Matching a target maximum zone-centre phonon frequency without LO shift within a set of crystals of space group P3m1

Objective: one of 16 crystals of space group P3m1 with a maximum zone-centre phonon frequency without LO shift of 714.93 cm⁻¹, to within 20.00 cm⁻¹. Method: PBE in VASP, one candidate per run. Prior values of mean atomic mass for every candidate are given in the table below.

| candidate | mean atomic mass (u) |
|---|---|
| Mg3HgS4 | 50.22 |
| AlMoN2 | 37.74 |
| AlIn2As2P | 72.91 |
| Mn2TeSe | 79.11 |
| TiTaC | 80.28 |
| AlGa5N6 | 38.30 |
| LaLuO3 | 72.38 |
| K2Mg2SbP | 46.59 |
| NiAuSnSb | 124.03 |
| MnHgS2 | 79.91 |
| TaNbCN | 74.97 |
| LaBiS3 | 88.81 |
| ScInAsN | 62.18 |
| MgZn3Te2S2 | 67.47 |
| NiIrRu2 | 113.26 |
| Mg3Zn2CdSe6 | 65.83 |

Among crystals of space group P3m1, previous calculations indicate that those with a higher mean atomic mass mostly have a lower maximum zone-centre phonon frequency without LO shift, which is used to select the next candidate. The first candidate, NiAuSnSb, gives a maximum zone-centre phonon frequency without LO shift of 195.90 cm⁻¹. The result is too low. Next is a crystal with a lower mean atomic mass: ScInAsN, with 62.18 u. It gives 453.13 cm⁻¹. The value falls short of the target. AlMoN2, whose mean atomic mass is lower at 37.74 u, is calculated next. It gives 721.50 cm⁻¹. This is the crystal that was sought, and the search ends.